The question was which of 10 crystals of space group P-3m1 had a density of states near the Fermi level of 0.34 states/eV per atom, within 0.01 states/eV per atom. I calculated the density of states near the Fermi level for one candidate at a time with WC in Quantum ESPRESSO. I used structures that had been relaxed beforehand with PBEsol.

Each candidate's mean atomic mass was known in advance and is given here.

| candidate | mean atomic mass (u) |
|---|---|
| CuAu2 | 152.5 |
| CaAl2Ge2 | 47.9 |
| LaAl2Ge2 | 67.6 |
| Co2PdSi6 | 43.6 |
| YAl2Ge2 | 57.6 |
| ZrWN2 | 75.8 |
| Co2PtSi6 | 53.5 |
| In3Ni2 | 92.4 |
| Co2NiSi6 | 38.3 |
| ZrMoN2 | 53.8 |

Among crystals of space group P-3m1, earlier results showed mean atomic mass and density of states near the Fermi level mostly rising together: a higher mean atomic mass usually meant a higher density of states near the Fermi level. This guided the choice.

I started with YAl2Ge2, which gave 0.31 states/eV per atom. Since the value was too low, I went for ZrWN2, with a higher mean atomic mass of 75.8 u. It came out at 0.28 states/eV per atom. The step to ZrWN2 led away from the target, against expectation, so the mean atomic mass did not tell the whole story. The search continued. Since the value was too low, I went for In3Ni2, with a higher mean atomic mass of 92.4 u. It came out at 0.34 states/eV per atom. That was within the tolerance of the target, so this crystal was the one I was looking for.